Here I determine the pressure at which HgGeO3 (R32) reaches a lattice parameter a of 5.4770 Å, within 0.0040 Å, by calculation with PBEsol in VASP 6.6.1. Only the following settings can be computed: 0, 3, 6 and 12 GPa.

Starting at 0 GPa, I get 5.5017 Å.

So far the value is too high. From physics, pressure usually shortens the lattice parameters. I therefore continue with 3 GPa, and the result is 5.4767 Å.

That is close enough to the target of 5.4770 Å, and I stop.